# Which of the crystals that contain zinc has the wanted band gap

Goal: a band gap of 4.42 eV, to within 0.10 eV. The candidates are 15 crystals that contain zinc. PBE0@PBE calculations in GPAW are run for one at a time. The geometry was not relaxed here. That step used r2SCAN beforehand.

The table lists the known mean atomic mass of each candidate:

<table>
<tr><th>candidate</th><th>structure</th><th>mean atomic mass (u)</th></tr>
<tr><td>MgZnO2</td><td>Cm</td><td>30.4</td></tr>
<tr><td>ZnSnO3</td><td>R-3</td><td>46.4</td></tr>
<tr><td>Zn3CdHg2S6</td><td>Cm</td><td>75.2</td></tr>
<tr><td>K4ZnAs2</td><td>R-3m</td><td>53.1</td></tr>
<tr><td>Zn4Si3GeN8</td><td>P-4</td><td>33.2</td></tr>
<tr><td>Mg3Zn3Cd2Se8</td><td>Cmm2</td><td>70.4</td></tr>
<tr><td>ZnPbS2</td><td>P-4m2</td><td>84.2</td></tr>
<tr><td>Zn2CdTe2Se</td><td>Cm</td><td>96.2</td></tr>
<tr><td>ZnS</td><td>wurtzite</td><td>48.7</td></tr>
<tr><td>Mg3Zn3Cd2S8</td><td>Cmm2</td><td>46.9</td></tr>
<tr><td>ZnAlInO4</td><td>Imma</td><td>38.7</td></tr>
<tr><td>Zn7HgTe8</td><td>Pm</td><td>104.9</td></tr>
<tr><td>Zn2Cd4Te5Se</td><td>Pmm2</td><td>108.1</td></tr>
<tr><td>ZnAg2SnS4</td><td>I-4</td><td>66.0</td></tr>
<tr><td>ZnCdTe2</td><td>Pmn2_1</td><td>108.2</td></tr>
</table>

Among crystals that contain zinc, a higher mean atomic mass mostly goes with a smaller band gap. Earlier results show this. We use it to pick the next candidate.

We start with Zn3CdHg2S6. The result is 2.36 eV.

That is too low. So a crystal with a lower mean atomic mass comes next: MgZnO2, whose mean atomic mass is 30.4 u. It gives 4.39 eV.

The result matches 4.42 eV within the tolerance. The search among the crystals stops here.